This section searches 10 crystals of two elements for one with a band gap of 1.13 eV within 0.10 eV. Each candidate's band gap is calculated in turn with r2SCAN+rVV10, using VASP. Prior to these calculations, all structures had been relaxed using HSE06+D3. The table below lists the known mean atomic mass of each candidate.

| candidate | structure | mean atomic mass (u) |
|---|---|---|
| SnS2 | P2_1/c | 61 |
| Te2C | Pnma | 89 |
| HgS | P3_221 | 116 |
| HgO | Pnma | 108 |
| SiS2 | P2_1/c | 31 |
| MoS2 | R3m | 53 |
| CO2 | R-3c | 15 |
| HfSe2 | R-3m | 112 |
| GaS | P6_3/mmc | 51 |
| Se2C | rutile | 57 |

For crystals of two elements, previous results indicate that the band gap is mostly smaller where the mean atomic mass is higher, and the search makes use of this. GaS is taken first, and its band gap is 2.04 eV. This is too high, so a crystal with a higher mean atomic mass comes next: SnS2, whose mean atomic mass is 61 u. It gives 2.37 eV. With SnS2 the value drifted away from the target instead of approaching it. This indicates that the mean atomic mass is not the whole story, and the search continues. With the value above the target, a candidate with a higher mean atomic mass is needed, and Te2C (89 u) gives 1.18 eV. That matches the target of 1.13 eV to within tolerance, so this crystal is the one sought, found after three runs.